This search looks for the biaxial strain in the (0001) plane at which Al2PN (R3m) reaches a Young's modulus of 146.61 GPa, within 0.60 GPa. I ran the calculations with PBE+D3(BJ) in Quantum ESPRESSO 7.5. My runs are restricted to a fixed set of settings, namely -2.4, -1.6, -0.8 and 0 %.

At 0 %, the first result was 148.30 GPa.
I started at the end of the available range and got a value that was too high. That leaves only the settings on one side, and I continued with -1.6 %, which gave 142.03 GPa.
From a straight line through the last two runs I expected the target near -0.43 %. The run at -0.8 %, the nearest setting, gave 146.54 GPa.
The result lies within the tolerance of the target, so no further runs are needed.